**Selection from crystals of space group Imm2 by transverse speed of sound**

The search covers 12 crystals of space group Imm2, with the aim of finding a transverse speed of sound of 2.96 km/s (tolerance 0.09 km/s). Candidates were calculated one after another with SevenNet-0+D3(BJ) in SevenNet 0.13.0. For each candidate, the mean nearest-neighbour distance is available from earlier calculations and is given in the following table.

```
candidate  mean nearest-neighbour distance (Å)
Mg5SeS4                                  2.447
TaNbN2                                   2.216
Zn5SeS4                                  2.342
TaNbP2                                   2.503
Ti2SiGeO8                                1.844
Hf2SiSnO8                                1.916
Ti2SiSnO8                                1.868
Zr2SiSnO8                                1.923
Al5Sb4As                                 2.577
Hf2SiGeO8                                1.870
AlInCu2O4                                1.898
Mg2HgSeS2                                2.485
```

For crystals of space group Imm2, earlier results indicate that the transverse speed of sound tends to be lower when the mean nearest-neighbour distance is larger. This was used to select the next candidate.

The calculation for Hf2SiSnO8, taken first, yields 3.44 km/s.

This is above the target, so a crystal with a larger mean nearest-neighbour distance was chosen next: TaNbN2, whose mean nearest-neighbour distance is 2.216 Å. It gives 3.67 km/s.

Contrary to the expected trend, the result for TaNbN2 is further from the target. The mean nearest-neighbour distance is therefore not all that counts. Further candidates were calculated. Since the value exceeds the target, Mg5SeS4 was taken next because of its larger mean nearest-neighbour distance of 2.447 Å. The result is 2.92 km/s.

This crystal meets the criterion, and the search stops here.